# Finding a crystal with a specified defect formation energy among point defects in crystals that contain boron

This search looks for a defect formation energy of 5.309 eV, within 0.400 eV, among 10 point defects in crystals that contain boron. Each candidate is calculated in turn with SevenNet-l3i5+D3(BJ) in SevenNet.

Known values of the outward shift of the neighbours, from earlier calculations, are listed for each candidate in the table.

| candidate | crystal structure | defect | mean outward shift of neighbours (Å) |
|---|---|---|---|
| B6P | R-3m | P vacancy, cell of 27 atoms | 0.011 |
| BaCuB2O5 | C2 | O vacancy (site 1 of 3), cell of 26 atoms | -0.262 |
| B5SbAs4 | R3m | B vacancy (site 3 of 5), cell of 29 atoms | -0.040 |
| NbBO4 | I4_1/amd | Nb vacancy, cell of 35 atoms | 0.088 |
| GaBP2 | R3m | Ga vacancy, cell of 27 atoms | -0.284 |
| RbBF4 | Cmcm | Rb vacancy, cell of 35 atoms | 0.108 |
| AlGaB4N6 | Pm | B vacancy (site 3 of 4), cell of 23 atoms | 0.151 |
| B | R-3m | B vacancy (6-fold site), cell of 47 atoms | 0.001 |
| BN | wurtzite | B vacancy, +2.4% biaxial strain in the (0001) plane, cell of 47 atoms | 0.171 |
| K3Nb3B2O12 | P-62m | B vacancy, cell of 39 atoms | 0.245 |

The choice of candidates follows a trend in earlier results for point defects in crystals that contain boron. There, a larger outward shift of the neighbours mostly comes with a higher defect formation energy. The search begins with the B vacancy in B5SbAs4. Its defect formation energy is 1.292 eV. This falls short of the target. The next candidate has a larger outward shift of the neighbours. We choose the Rb vacancy in RbBF4, with 0.108 Å, which yields 5.193 eV. With this result inside the tolerance, the search identifies this crystal and stops.